Which of 9 crystals that contain boron has a minimum direct gap of 4.164 eV, within 0.200 eV? The minimum direct gap is calculated for one candidate at a time with HSE06@PBE in GPAW 26.7.0. The geometries come from an earlier relaxation with LDA. The table below gives the mean atomic mass of every candidate, which is known in advance.

```
candidate    structure  mean atomic mass (u)
GaBSbP            P3m1                    58
BP            wurtzite                    21
Ga2BP3              Cc                    41
Al5BPN5           P3m1                    21
In7BAs2P6           Pm                    72
BAs        zinc blende                    43
BN            wurtzite                    12
AlB2N3          P6_3mc                    15
KNa2BN2         I4/mmm                    21
```

Earlier results for crystals that contain boron show that those with a higher mean atomic mass mostly have a smaller minimum direct gap. This guides the choice of the next candidate.

Starting with BN, the minimum direct gap comes out at 10.068 eV. Too high, so GaBSbP is tried next, with a higher mean atomic mass of 58 u. Its result is 1.609 eV. Joining the last two results with a straight line points to a mean atomic mass of roughly 44 u. Of those left, BAs, at 43 u, is nearest. It gives 4.124 eV. That matches the target of 4.164 eV, and the search stops with this crystal.